The target is an electron affinity of 4.591 eV for CdS (wurtzite), within 0.020 eV. I varied the thickness of a film with (10-10) faces and calculated each setting with PBE in the unnamed plane-wave code. The runs are limited to 7.3, 10.9, 14.5 and 18.1 Å.

I started at 7.3 Å. That gives 4.346 eV. My first run sat at the very end of the available settings. Its value came out too low. So the search can only move in one direction. I ran 10.9 Å next. The result is 4.499 eV. The change went the right way but fell short. Going on to 18.1 Å gives 4.662 eV. Since the target falls between 10.9 Å and 18.1 Å, I tried 14.5 Å. That gives 4.596 eV. This is close enough to 4.591 eV. The search ends after four runs.